Which of these 9 crystals that contain oxygen comes to a density of 6.93 g/cm³ within 0.10 g/cm³? Candidates are taken one at a time, with LDA calculations in Quantum ESPRESSO 7.5. Known values of mean atomic mass for all candidates:

| candidate | mean atomic mass (u) |
|---|---|
| InGaZnO4 (R3m) | 45 |
| Cu3AgO2 (Cmce) | 55 |
| Ca2SiGeO6 (Fm-3m) | 28 |
| ScAlCO (R-3m) | 25 |
| InAsO4 (Cmcm) | 42 |
| ZrSi2O6 (C222) | 27 |
| ScGa2InO6 (R3) | 40 |
| KLaTi2O6 (Fm-3m) | 37 |
| LiNbO3 (R3c) | 30 |

For crystals that contain oxygen, earlier data show a higher density mostly accompanying a higher mean atomic mass. That trend informs which candidate comes next.

A first run on ScGa2InO6 returns a density of 6.26 g/cm³. As the result is below the target, the next candidate should have a higher mean atomic mass. InGaZnO4, at 45 u, comes out at 6.60 g/cm³. Too low. Moving to a higher mean atomic mass, we try Cu3AgO2 (55 u), which gives 6.92 g/cm³. That matches the target of 6.93 g/cm³. Search closed after three runs.